### Search over biaxial strain in its plane for a specified electron affinity of SiGe2P3 (single layer)

This memo sets out a search for the biaxial strain in its plane giving SiGe2P3 (single layer) an electron affinity of 4.238 eV within 0.020 eV, using PBE calculations in VASP. The settings that can be calculated are 0, +1.5, +3 and +4.5 %. Values in between cannot be run.

The initial run was made at 0 % and gave 3.960 eV. The first result, taken at the end of the range, falls short of the target. That leaves settings on one side only, and +1.5 % is tried next, giving 4.105 eV.

A straight line through the last two runs reaches the target at about +2.9 %. The nearest available setting is +3 %, which gives 4.248 eV. The result is within tolerance of the target of 4.238 eV, and the search closes here.